We look for the thickness of a film with (11-20) faces at which the density of states near the Fermi level of TaN (WC type) equals 0.484 states/eV per atom, allowing a tolerance of 0.002 states/eV per atom. The answer comes from calculations with r2SCAN in VASP 6.6.1. The runs were limited to 5.9, 7.3, 8.8 and 10.2 Å, and any answer has to be chosen from among these settings.

At 10.2 Å, the starting point, the result is 0.401 states/eV per atom. Run one used an extreme setting and fell short of the target. With only one direction left to try, 8.8 Å came next and gave 0.483 states/eV per atom. This is close enough to 0.484 states/eV per atom to stop, after two runs in total.